# The density of crystals of space group P6/mmm and a search for a set value

Among 10 crystals of space group P6/mmm, we look for one with a density of 7.24 g/cm³, to within 0.30 g/cm³. Candidates are calculated one after another with WC in Quantum ESPRESSO. The table below lists the mean atomic mass of every candidate, known beforehand.

| candidate | mean atomic mass (u) |
|---|---|
| LaPt5 | 185.72 |
| Ti | 47.87 |
| ScFe3B2 | 39.02 |
| LaAu2 | 177.62 |
| LaGa2 | 92.79 |
| LaAg2 | 118.22 |
| SrGa2 | 75.69 |
| HfTiB4 | 44.93 |
| NaIn2 | 84.21 |
| ScCo3B2 | 40.56 |

Among crystals of space group P6/mmm, a higher mean atomic mass mostly goes with a higher density, as earlier results show. The search uses this to pick candidates.

Starting with SrGa2, the density comes out as 5.01 g/cm³. The value falls short of the target. A crystal with a higher mean atomic mass is next, LaAg2 with 118.22 u, and it gives 8.39 g/cm³. The linear estimate from the last two results places the target near a mean atomic mass of 103.75 u. The closest candidate left is LaGa2 (92.79 u), which yields 6.65 g/cm³. The search ends without a match. From the results so far and the rule that guided the search, the wanted crystal should have a mean atomic mass between 92.79 u and 118.22 u. None of the untried candidates falls in that range. The closest result is that of LaGa2, with 6.65 g/cm³.